The objective was a mean nearest-neighbour distance of 2.056 Å (tolerance 0.001 Å) for TiRuBi2O6 (R-3m), adjusted through the pressure. Runs were done in MACE 0.3.16 with MACE-MPA-0+D3(BJ). Only the settings 0, 1.5, 3 and 4.5 GPa were available for runs.

A first calculation at 0 GPa returned 2.067 Å. Because pressure usually brings the atoms closer together, and because the value so far was too high, the search continued with 1.5 GPa. This run gave 2.063 Å.

The last two runs, joined by a straight line, indicated about 4.1 GPa. At 4.5 GPa, the closest available, the result was 2.056 Å. This satisfied the target value, 2.056 Å, within the tolerance. The search was stopped after three runs.